The task was to find, among 14 crystals of three elements, one whose Young's modulus was 24.95 GPa within 6.00 GPa. Candidates were calculated one at a time with PET-MAD-S 1.6+D3(BJ) in UPET. The mean nearest-neighbour distance of each candidate was known from earlier calculations:

```
candidate         mean nearest-neighbour distance (Å)
RbYF4 (R-3m)                                     2.31
Al7GaP8 (R3m)                                    2.36
YSc2F9 (P-3m1)                                   2.02
Hf3TiSe8 (C2/m)                                  2.61
Ga3As2P (P3m1)                                   2.40
Si2SnN4 (Imma)                                   1.86
Hg4TeSe3 (P-43m)                                 2.70
Ru4SiGe3 (R3)                                    2.41
GaIn3Te4 (Pm)                                    2.73
CsK2P (Heusler)                                  3.48
In3Se2S (Cm)                                     2.58
Na2LiF3 (Immm)                                   2.14
Zn7Se2S5 (I-4m2)                                 2.34
In6As5P (P3m1)                                   2.61
```

We relied on a trend seen earlier for crystals of three elements, where those with a larger mean nearest-neighbour distance mostly had a lower Young's modulus. For the first candidate, RbYF4, the Young's modulus came out as 72.41 GPa. The value exceeded the target, so we moved to a larger mean nearest-neighbour distance and took Ru4SiGe3 (2.41 Å), which gave 186.06 GPa. Against the rule, the result for Ru4SiGe3 was further from the target. Factors other than the mean nearest-neighbour distance played a part, and the search went on. Since the result was too high, we chose GaIn3Te4, with a larger mean nearest-neighbour distance of 2.73 Å. It gave 36.67 GPa. To bring the value down, we picked CsK2P, with a larger mean nearest-neighbour distance of 3.48 Å, and obtained 22.49 GPa. This crystal was the one sought, which ended the search.